For Ta5W2C7 (R-3m), which strain along [1-100] under uniaxial stress gives a volume per atom of 10.936 Å³ within 0.009 Å³? Calculations with PET-OMat-S in UPET answer this. The calculations cover -2, -1, 0, +1 and +2 %. No other settings are available.

We begin at 0 % and get 11.020 Å³. Current result: too high. From physics, stretching a crystal usually gives it more volume. So the search moves to -1 %. Result: 10.977 Å³. A straight line through the last two runs reaches the target at about -2.0 %. The nearest available setting is -2 %. It gives 10.932 Å³. The target was 10.936 Å³. This result is within the tolerance, so the search stops.